The elastic constant C11 of crystals that contain lutetium: a search for a set value

We look for an elastic constant C11 of 89 GPa, within 8 GPa, among 10 crystals that contain lutetium. Each candidate is calculated separately. The method is PET-OMat-S, the program UPET. Earlier calculations give the mean nearest-neighbour distance of each candidate. The table below lists them.

| candidate | structure | mean nearest-neighbour distance (Å) |
|---|---|---|
| LuPtBi | half-Heusler | 2.886 |
| LuYCo4 | F-43m | 2.651 |
| Lu3Sc5S | P-62m | 2.962 |
| Lu3TlC | Pm-3m | 2.587 |
| LuCo5 | P6/mmm | 2.482 |
| LuGa2Pt | P4/mmm | 2.889 |
| LuAlN2 | P4/mmm | 2.243 |
| LuMgZn3In3 | P-4m2 | 2.999 |
| LuBi | rock salt | 3.122 |
| LuBO3 | R-3c | 1.558 |

The mean nearest-neighbour distance helps us here. In earlier results for crystals that contain lutetium, crystals with a larger mean nearest-neighbour distance mostly had a lower elastic constant C11.

We start with LuYCo4. The result is 133 GPa. The value is above the target. Next comes LuPtBi, whose mean nearest-neighbour distance is larger at 2.886 Å. The result is 145 GPa. This goes against our guide. The result for LuPtBi is further from the target. Clearly the mean nearest-neighbour distance does not decide everything. The search goes on. Since the value is too high, the next candidate has a larger mean nearest-neighbour distance: LuMgZn3In3, with 2.999 Å. Result: 69 GPa. Linear estimate puts the mean nearest-neighbour distance at about 2.969 Å, so Lu3Sc5S (2.962 Å) is next. It gives 84 GPa. With this crystal the search is complete.